Which biaxial strain in the (001) plane brings the density of LiInO (P4/mmm) to 5.835 g/cm³, give or take 0.010 g/cm³? Runs with PBEsol in VASP settle it. The available runs cover -2.25, -1.5, -0.75 and 0 % and nothing in between.

We start at −2.25 % and obtain 6.005 g/cm³.

So far the result is too high, and stretching a crystal usually lowers its density. That points the search toward −1.5 %, where the value becomes 5.922 g/cm³.

A linear estimate based on the last two runs lands at about −0.71 %, so the next run uses −0.75 %, the nearest available setting. It gives 5.841 g/cm³.

With the target reached within the tolerance, no further runs are needed. In total the search took three runs.

For reference, the runs appear below in the sequence in which they were made.

| strain (%) | density (g/cm³) |
|---|---|
| −2.25 | 6.005 |
| −1.5 | 5.922 |
| −0.75 | 5.841 |